### Target mean nearest-neighbour distance for Al3B2As3P2 (R3m): scan of biaxial strain in the (11-20) plane

Sought: the biaxial strain in the (11-20) plane at which Al3B2As3P2 (R3m) has a mean nearest-neighbour distance of 2.183 Å, within 0.002 Å. Calculations with PBE in VASP 6.6.1. Runs are possible only at -3, -2, -1 and 0 %.

At 0 % the value is 2.199 Å.

-2 % comes next, because the value is too high and stretching a crystal usually moves its atoms apart. It yields 2.169 Å.

The last two runs, joined by a straight line, put the target near -1.1 %. At -1 %, the closest setting available: 2.184 Å.

The search is complete after three runs, as this result lies within tolerance.